We search 15 crystals that contain selenium for a volume per atom of 28.20 Å³, within 0.80 Å³, calculating one candidate at a time with PBE in Quantum ESPRESSO.

We already know the mean atomic mass of every candidate, so we list it here:

```
candidate,structure,mean atomic mass (u)
RbLaSeO,Pmm2,80
BaCdSeO,Cmcm,86
MgHg5Se3S3,P3m1,113
Sn2Pb3Te3Se2,I4mm,140
Zn4CdSe5,I-4m2,77
NaLiSc2Se4,P4/mmm,54
RbBiSe2,R-3m,113
Cu4SeSO10,Cm,33
BaMgSe2O7,Ama2,39
Ti8SeC2S,C222,43
Hg3Te2Se,Imm2,156
Mg3Cd3Se5S,P3m1,70
Sn4Se3S,Pm-3m,93
Mg2Cd3SeS4,R3m,59
Sr2SeS,P4/mmm,72
```

Among crystals that contain selenium, a higher mean atomic mass mostly goes with a larger volume per atom, judging by earlier results. That guides our choice here. First up is Hg3Te2Se. It comes out at 34.85 Å³. That lands too high. We choose MgHg5Se3S3, which has a lower mean atomic mass of 113 u, and get 28.16 Å³. Here we find it: this is the crystal we are after.